Using MACE-MPA-0+D3(BJ) in MACE, I looked for the share of N replaced by P that brings the mean nearest-neighbour distance of BN (zinc blende) to 1.73 Å, to within 0.03 Å. I should say that runs are possible at 0, 25, 75 and 100 % and at nothing in between.

The first run, at 75 %, gave 1.82 Å. That is too high, and from one run alone it isn't clear which way to go, so the second run was at 100 %. It gave 1.94 Å. The result moved away from the target, so I went to the other side, to 25 %, which gave 1.67 Å. So no available setting works here. The results for the neighbouring settings 25 % and 75 % bracket 1.73 Å, but both miss the tolerance. 25 % is the closer one, giving 1.67 Å. If we join the two results with a straight line, it reaches 1.73 Å at about 45 %.